At what biaxial strain in the (0001) plane does the minimum direct gap of GeBi4Te7 (P-3m1) come to 0.286 eV, within 0.007 eV? I answered this with rev-vdW-DF2 calculations in VASP. It should be said that runs could only be carried out at 0, +1, +2 and +3 %, and no intermediate settings were considered.

Starting at +1 % gives a value of 0.337 eV. The value is above the target, but with only one result the direction is unclear, so I tried +2 % next, which gives 0.287 eV. Since this is within the tolerance, the search stopped at this point, having taken two runs.